## Among crystals that contain carbon, a crystal with a given Young's modulus

Which of 12 crystals that contain carbon has a Young's modulus of 289.87 GPa, within 9.00 GPa? The Young's modulus is calculated with PET-OMAD-S in UPET for one candidate at a time.

Values of the formation energy for all candidates are available from earlier calculations and appear below.

| candidate | formation energy (eV/atom) |
|---|---|
| Si3Ge2SnC2 (Pm) | 0.1864 |
| HfSi7C8 (Pm) | -0.1539 |
| Zr4Al2CN (P-3m1) | -0.9682 |
| TiTaNb2C2 (P3m1) | -0.6164 |
| Zr3CN2 (C2/m) | -1.6763 |
| TaNbC2 (C2) | -0.6633 |
| Si10SnC (C222) | 0.1122 |
| Ta2C (CdI2 type) | -0.6494 |
| Si2GeSn3C6 (Cm) | 0.4773 |
| Hf2TiC3 (I4/mmm) | -0.9362 |
| VW3CN3 (Cm) | -0.3915 |
| MoSiC2 (R3m) | 0.2534 |

Earlier results for crystals that contain carbon show that those with a higher formation energy mostly have a lower Young's modulus, which guides the choice among these candidates.

1. Calculated first, Si3Ge2SnC2 gives 137.33 GPa.
2. Too low a result calls for a lower formation energy, and Hf2TiC3, with -0.9362 eV/atom, gives 400.93 GPa.
3. A straight line through the last two results puts the target at a formation energy of about -0.4632 eV/atom. Of those left, VW3CN3 comes nearest (-0.3915 eV/atom), and it gives 310.65 GPa.
4. On a straight line through the two latest results, the target lies near a formation energy of -0.2661 eV/atom. Among the remaining candidates, HfSi7C8 (-0.1539 eV/atom) is closest and yields 297.21 GPa.

Since this is within the tolerance of the target value, this crystal is the one that was looked for, found after four runs.